Among 9 crystals of space group C2/m, a crystal with a minimum direct gap of 0.464 eV, within 0.100 eV, is sought. Candidates are calculated one after another with HSE06, using VASP. Prior to these calculations, the structures had been relaxed with PBE.

The following table lists the candidates with their previously known mean atomic mass.

```
candidate   mean atomic mass (u)
Ba2LaNbO6                  60.25
LiPS3                      26.82
Sb2Te2S                   106.16
KPS3                       33.25
NaPS3                      30.03
HfPt2SnS8                  78.65
TiZnTl2S4                  81.28
AlInCu2O4                  41.61
Sr4ScNbSe8                 80.01
```

Earlier results for crystals of space group C2/m show that those with a higher mean atomic mass mostly have a smaller minimum direct gap. This guides the choice of candidates.

The first crystal taken up is KPS3, and its minimum direct gap is found to be 2.935 eV. Because the result lies above the target, the choice falls on a crystal with a higher mean atomic mass, namely TiZnTl2S4 (81.28 u). The calculated value is 1.082 eV. A straight line through the last two results puts the target at a mean atomic mass of about 97.30 u. Of the remaining candidates, Sb2Te2S comes closest (106.16 u), and it gives 0.384 eV. The result matches the target of 0.464 eV within the tolerance, so this crystal is the one sought, found after three runs.